Calculations with PBEsol, performed in VASP, are used to find the strain along [001] under uniaxial stress that brings the isotopically pure lattice thermal conductivity at 300 K of HfO2 (Pca2_1) to 13.4 W/(m K) within 0.1 W/(m K). The set of settings for which runs are possible is limited to -4.5, -3, -1.5 and 0 %.

At 0 %, a value of 11.9 W/(m K) is obtained. With the first run placed at the extreme setting and its value too low, all remaining candidates lay on one side. Of these, -1.5 % was calculated next and yielded 12.7 W/(m K). Assuming a linear dependence between the last two points, the target would be reached at about -2.8 %. At -3 %, the nearest setting available, 13.4 W/(m K) is obtained. This is within the tolerance of the target, 13.4 W/(m K), and the search was ended after three runs.